The question is which of 11 crystals that contain manganese has a volume per atom of 13.10 Å³, within 0.20 Å³. The volume per atom is calculated for one candidate at a time with PBE in VASP.

The table gives the known mean atomic mass for every candidate.

| candidate | mean atomic mass (u) |
|---|---|
| MnCo3 (P2/m) | 58 |
| SmDyMn8C2 (P6/mmm) | 65 |
| LaMn4P4 (I4/m) | 54 |
| Mn6Mo6C (Fd-3m) | 71 |
| Mn2Ni4Mo2P3 (Pmmn) | 57 |
| Tb4Mn5Co3 (P6_3/mmc) | 91 |
| Mn4AlGaP4 (C2/m) | 44 |
| La5Mn4Al15Au (I4mm) | 61 |
| LaMnCo (Imma) | 84 |
| LiScMn2O4 (Pmmm) | 28 |
| MnInNiAg (P4mm) | 84 |

For crystals that contain manganese, the mean atomic mass and the volume per atom tend to rise together. A higher mean atomic mass usually means a larger volume per atom. The search uses this pattern.

1. Candidate one is LaMn4P4. The calculated value is 14.17 Å³.
2. The target is lower. Hence Mn4AlGaP4 is tried, whose mean atomic mass is lower at 44 u. Its value is 13.16 Å³.

This crystal meets the target of 13.10 Å³. The search ends here.